This entry records a search for the pressure that brings the mean nearest-neighbour distance of Rb2SrSnIBr5 (Pmmm) to 3.134 Å, with a tolerance of 0.004 Å. Each run uses PET-MAD-S 1.6+D3(BJ) in UPET. Calculations are available only at 0, 0.5, 1 and 2 GPa.

The search begins at 0 GPa, which gives 3.143 Å. At this stage the result is too high. It is known that pressure usually brings the atoms closer together, so the search moved to 1 GPa, which gave 3.101 Å. Between 0 GPa and 1 GPa the value must pass the target. At 0.5 GPa, in between, the result is 3.121 Å. Neither 0 GPa nor 0.5 GPa gives a result within the tolerance, although the target, 3.134 Å, lies between them. The closer of the pair is 0 GPa, at 3.143 Å. Interpolating linearly between them gives an estimate of about 0.20 GPa.